**Search among crystals of space group P2/m that contain platinum for a given longitudinal speed of sound**

Goal: find which of 11 crystals of space group P2/m that contain platinum has a longitudinal speed of sound of 4.432 km/s, within 0.050 km/s. The longitudinal speed of sound is calculated for one candidate at a time with SevenNet-0 in SevenNet 0.13.0. The mean atomic mass is already known for every candidate and is listed below.

```
candidate,mean atomic mass (u)
MnNi2Pt,91.9
CoNi2Pt,92.8
Fe2Ni4CuPt,75.6
Au2PdPt,173.9
Cu2AgPt,107.5
FeNiPtIr,125.5
Ni2PdPt,104.7
Cu5Pt3,112.9
MnFeNiPt,91.1
Fe2NiPt3,125.9
Fe4Ni5Pt,71.2
```

Among crystals of space group P2/m that contain platinum, a higher mean atomic mass has mostly gone with a lower longitudinal speed of sound in earlier results, so that guides which candidate to try.

The search begins with Cu2AgPt, whose longitudinal speed of sound is 4.087 km/s.

That is below the target, so the next candidate should have a lower mean atomic mass: MnNi2Pt, whose mean atomic mass is 91.9 u. It gives 4.439 km/s.

That matches the target of 4.432 km/s within the tolerance. Search done after two runs.